Matching of a target mean nearest-neighbour distance within a set of crystals that contain yttrium

Calculations with r2SCAN in VASP are used to find, among 11 crystals that contain yttrium, a crystal whose mean nearest-neighbour distance equals 3.19 Å to within 0.05 Å. Only one candidate is calculated at a time. For all candidates, the mean atomic mass is available beforehand. The values are listed below.

| candidate | structure | mean atomic mass (u) |
|---|---|---|
| LaYO3 | P-6m2 | 55.2 |
| LuY3Al2O9 | P31m | 42.6 |
| YSc2P3 | P4/mmm | 45.3 |
| LuYMg6 | P4/mmm | 51.2 |
| Na2YSe2F | Cmmm | 52.0 |
| YGa2InN4 | I-4 | 49.9 |
| YScBi2O6 | P3m1 | 64.8 |
| YAl2GaO6 | R3 | 30.9 |
| YCoC2 | Amm2 | 43.0 |
| YHg | CsCl type | 144.7 |
| Y2Mg3As4 | P-43m | 61.2 |

In earlier results for crystals that contain yttrium, the mean atomic mass and the mean nearest-neighbour distance mostly increase together. This relation, limited to crystals that contain yttrium, served as a guide in the search.

Starting with YAl2GaO6, a value of 1.93 Å is obtained. Since the value is too low, the search moves to a higher mean atomic mass. For YHg, with 144.7 u, 3.21 Å is obtained. As this value lies within the tolerance of the target, the search among the crystals was concluded with this candidate.